### Finding a crystal with a chosen density of states near the Fermi level among sheets that contain nickel

The aim is to find which of 11 sheets that contain nickel has a density of states near the Fermi level of 0.71 states/eV per atom to within 0.03 states/eV per atom. Candidates are taken one at a time and calculated with PBE+D3(BJ) in VASP 6.6.1. For each candidate, the mean nearest-neighbour distance from earlier calculations is listed here.

| candidate | form | mean nearest-neighbour distance (Å) |
|---|---|---|
| NiTe | 2 layers | 2.482 |
| Ni2TeS | 4 layers | 2.318 |
| NiBBiN | 2 layers | 1.886 |
| Ni2TeSe | single layer | 2.372 |
| CaNiPI | 2 layers | 2.623 |
| NiSe | 4 layers | 2.354 |
| CrNiO4 | single layer | 1.899 |
| NiPS3 | single layer | 2.123 |
| NiPSeS2 | single layer | 2.157 |
| Ni3CuI8 | single layer | 2.699 |
| NiPtSe2 | parallel, Se over Ni | 2.372 |

Among sheets that contain nickel, a larger mean nearest-neighbour distance mostly goes with a higher density of states near the Fermi level, according to earlier results. This guided which candidate to try next.

1. We start with NiPS3, which gives 0.25 states/eV per atom.
2. The last result falls short, so we go to NiTe, where the mean nearest-neighbour distance is larger (2.482 Å). The calculation gives 0.73 states/eV per atom.

Since this crystal meets the target, we stop here.